Volume per atom of Si2PbC3 (P6_3mc) as a function of biaxial strain in the (11-20) plane

The aim here is to find the biaxial strain in the (11-20) plane at which Si2PbC3 (P6_3mc) has a volume per atom of 12.11 Å³, within 0.06 Å³. The volume per atom was calculated with PBEsol in VASP. Runs could be performed only at -3, -1.5, 0, +1.5 and +3 %.

We started at 0 %, which gives 12.68 Å³. At this point the value is too high. It is known that stretching a crystal usually gives it more volume. Following this, we chose -3 %, which gives 12.13 Å³. This value is close enough to the target of 12.11 Å³, and no further runs are needed.